The task is to find which of 14 crystals that contain calcium reaches a band gap of 3.583 eV ±0.100 eV. Candidates are run one by one with PBEsol in VASP.

The mean atomic mass is already known for each candidate:

\begin{tabular}{lr}
\hline
candidate & mean atomic mass (u) \\
\hline
Ca2GaSb (Amm2) & 68 \\
CaMnBi2 (I4/mmm) & 128 \\
Ca2AsBr (P3m1) & 59 \\
CaMgO2 (Pmn2\_1) & 24 \\
CaCdB4H16 (Cmm2) & 10 \\
SrCa6Pb (P4/mmm) & 67 \\
Ba2Ca2HgPd3O8 (P4/mmm) & 63 \\
CaSc2ZrO6 (P4/mmm) & 32 \\
Ca3In2Bi4 (Pnnm) & 132 \\
Ca3MnO4 (Pm-3m) & 30 \\
CaTiO3 (R3m) & 27 \\
CaMnAsF (P4/nmm) & 47 \\
CaZn2 (P6/mmm) & 57 \\
CaMnSeS (Cm) & 52 \\
\hline
\end{tabular}

Among crystals that contain calcium, those with a higher mean atomic mass have mostly had a smaller band gap in earlier results. That guides which candidate to try.

Ca3In2Bi4 goes first and gives a band gap of 0.000 eV. Too low. A lower mean atomic mass should help, so the next candidate is CaMnSeS, with a mean atomic mass of 52 u. It gives 0.530 eV. As the value fell short of the target, CaCdB4H16, whose mean atomic mass is lower at 10 u, was calculated next and gave 4.822 eV. A linear estimate from the last two points gives a mean atomic mass of about 22 u. CaMgO2 (24 u) is nearest and gives 2.978 eV. Result: nothing found. To reach 3.583 eV, the crystal would need a mean atomic mass in the range 10 u to 24 u, judging by the runs so far and the search rule. None of the candidates not yet tried lies there. The closest was CaMgO2, with 2.978 eV.